**Determination of the strain along [010] under uniaxial stress that yields a prescribed volume per atom in Sc2AlIn3N6 (Amm2)**

The strain along [010] under uniaxial stress at which the volume per atom of Sc2AlIn3N6 (Amm2) reaches 11.589 Å³, within 0.010 Å³, is sought here by calculations with PET-MAD-S 1.6 in UPET 0.3.1. The settings considered here are restricted to -3, -1.5, 0, +1.5 and +3 %.

Starting at 0 %, the calculation gives 11.510 Å³.

It is known that stretching a crystal usually gives it more volume. With the current value too low, the calculation was therefore repeated at +1.5 %, which yielded 11.587 Å³. With this value, the target of 11.589 Å³ is met within the tolerance, so the search was ended after two runs.